## Which biaxial strain in the (010) plane gives Al8Cu3Ir (C222) the strain normal to the plane we want?

For Al8Cu3Ir (C222), which biaxial strain in the (010) plane gives a strain normal to the plane of -2.8 %, within 0.2 %? I find out by running PBE calculations in VASP. Runs are available at -3, -1.5, +1.5 and +3 % and at no other setting.

The first calculation is at +1.5 %. It gives -1.1 %.

The current result is too high. I use the fact that a crystal that is stretched in a plane usually gets thinner across it to choose the side, and run +3 %. The result is -2.7 %.

That is within the tolerance, which ends the search.